An effective electron mass of 0.26 mₑ, to within 0.01 mₑ, is sought among 10 crystals that contain silicon. One candidate at a time is calculated with PBE in GPAW 26.7.0.

Values of the band gap are available for all candidates from earlier calculations. They are set out in the following table.

| candidate | structure | band gap (eV) |
|---|---|---|
| ZnSiN2 | P2_1/c | 2.99 |
| Mg4SiGeO8 | P3m1 | 3.76 |
| Hf3Si3N8 | Pm | 2.23 |
| HfSiGe2O8 | P2 | 2.69 |
| Sr2ZrSi2O8 | P4bm | 3.95 |
| ZnAg2SiSe4 | P1 | 0.49 |
| Zn4SiGeO8 | P3m1 | 1.76 |
| SiGe | P2_1/m | 0.53 |
| SiO2 | I-4 | 5.67 |
| SiPbB12 | P4/mmm | 0.40 |

In earlier results for crystals that contain silicon, the band gap and the effective electron mass mostly rise together: a larger band gap is accompanied by a larger effective electron mass. The choice of candidates follows this trend.

For Mg4SiGeO8, the first candidate, an effective electron mass of 0.41 mₑ is calculated. The value exceeds the target. Next, Zn4SiGeO8 is chosen for its smaller band gap (1.76 eV), and 0.28 mₑ is obtained. Too high a value calls for a smaller band gap, and SiGe, with 0.53 eV, is calculated next, yielding 0.27 mₑ. This is the crystal that was sought, and the search ends after three runs.